**Finding the biaxial strain in the (010) plane that gives ZrHfPdPtSi2 (Pmc2_1) a chosen mean nearest-neighbour distance**

The mean nearest-neighbour distance of ZrHfPdPtSi2 (Pmc2_1) is to be brought to 2.573 Å, within 0.001 Å, by a suitable choice of biaxial strain in the (010) plane. The calculations use CHGNet 0.3.0 in the chgnet package. For this question the available settings are -0.8, 0, +0.8 and +1.6 %. No other values can be computed.

A first run is made at 0 %. It gives 2.578 Å.

The value is too high, but one run alone does not show the direction. A run at +0.8 % follows and gives 2.573 Å.

Since this falls within the tolerance, the search is complete after two runs.